### Notes on strain along [110] under uniaxial stress and the target Fermi velocity of VPt3 (I4/mmm)

Goal for VPt3 (I4/mmm): find the strain along [110] under uniaxial stress that gives a Fermi velocity of 3.24 ×10⁵ m/s, to within 0.01 ×10⁵ m/s. Runs are done in GPAW at the PBEsol level. Runs can be done only at -3, -2, -1 and 0 %.

Starting at 0 %, the calculation gives 3.09 ×10⁵ m/s. First run used the outermost setting, and the value was too low. That leaves settings on one side only. Next: −2 %, which gives 3.25 ×10⁵ m/s.

That is within the tolerance of the target, so the search stops here. Between the runs, the exact value of 3.24 ×10⁵ m/s would be hit at roughly −1.88 %.